**A crystal with a set mean nearest-neighbour distance, sought among crystals that contain iron**

Among 10 crystals that contain iron, one with a mean nearest-neighbour distance of 2.26 Å, within 0.03 Å, is to be found. Candidates are calculated one at a time with PBE in the unnamed code.

Each candidate's mean atomic mass is known from the start. The values are as follows.

| candidate | mean atomic mass (u) |
|---|---|
| Fe5CoPd3Rh (P4mm) | 76 |
| FeCo2MoP2 (P-62m) | 55 |
| Mn2FeO3 (P-3m1) | 36 |
| Zn5FeO6 (Cm) | 40 |
| FePdPt (Cm) | 119 |
| Zn2Fe6BN (P4/mmm) | 49 |
| Fe3Sn (Fm-3m) | 72 |
| GaFeSbAsO6 (R3) | 42 |
| TiFeB2 (Pmn2_1) | 31 |
| FeCoB2 (P2_1/m) | 34 |

Previous results for crystals that contain iron indicate that a higher mean atomic mass mostly comes with a larger mean nearest-neighbour distance. Candidates were chosen with this in mind.

A first calculation, for Zn2Fe6BN, gives 2.03 Å. The result is too low, so a crystal with a higher mean atomic mass is taken next: Fe3Sn, with 72 u. It gives 2.61 Å. A linear estimate from the last two results places the target near a mean atomic mass of 58 u. The closest remaining candidate, FeCo2MoP2 at 55 u, gives 2.25 Å. This crystal is the one sought, and the search ends.